**Tuning the mean nearest-neighbour distance of ScPb2SbO6 (Fm-3m) by biaxial strain in the (001) plane**

The mean nearest-neighbour distance of ScPb2SbO6 (Fm-3m) should come to 2.1802 Å, within 0.0007 Å. The biaxial strain in the (001) plane that achieves this is sought with PBEsol in Quantum ESPRESSO 7.5. The available settings are 0, +1.5, +3 and +4.5 %, and nothing in between can be run.

The first run, at 0 %, gives 2.1658 Å.
The value so far is too low. Since stretching a crystal usually moves its atoms apart, the next setting is +1.5 %. It gives 2.1699 Å.
From the last two runs, a linear estimate gives roughly +5.3 %. +4.5 % is the nearest setting on offer, and it yields 2.1802 Å.
Here the search ends, since the result is within the tolerance.